The question is which of 12 crystals that contain antimony has an estimated Vickers hardness within 0.1 GPa of 6.7 GPa. Calculations with PBE in VASP are made for one candidate after another.

Earlier calculations give the volume per atom of every candidate. These values are collected in the table below.

| candidate | structure | volume per atom (Å³) |
|---|---|---|
| GaIn3SbP3 | R3m | 27.26 |
| Al4InSb5 | Imm2 | 31.37 |
| InBSbP | R3m | 22.35 |
| B3SbP2 | Imm2 | 13.65 |
| Al3In3Sb2As3P | P31m | 28.01 |
| AlInSbP | Pmm2 | 27.96 |
| Al3Ga3Sb3As2P | P31m | 26.12 |
| Al4SbAsP2 | R3m | 23.67 |
| Ga4Sb3P | P-43m | 27.51 |
| In3SbAsP | Cm | 30.75 |
| Ga4SbP3 | Amm2 | 23.02 |
| Al4InSb5 | R3m | 31.41 |

Earlier results for crystals that contain antimony point to a relation between volume per atom and estimated Vickers hardness. A larger volume per atom mostly comes with a lower estimated Vickers hardness. The search is guided by this relation.

The first candidate is B3SbP2. Its estimated Vickers hardness comes out as 19.2 GPa. Since the result is too high, Al3In3Sb2As3P is chosen next for its larger volume per atom of 28.01 Å³. It yields 4.3 GPa. A straight line through the last two points indicates a volume per atom of about 25.70 Å³, and Al3Ga3Sb3As2P, whose volume per atom of 26.12 Å³ is the nearest among the rest, returns 5.2 GPa. A straight line through the last two results puts the target at a volume per atom of about 22.97 Å³. Of the crystals left, Ga4SbP3 comes nearest (23.02 Å³) and gives 6.3 GPa. Line through the last two results: volume per atom ≈ 21.89 Å³. Nearest candidate left is InBSbP at 22.35 Å³. It gives 6.7 GPa. This crystal is therefore the one that was sought.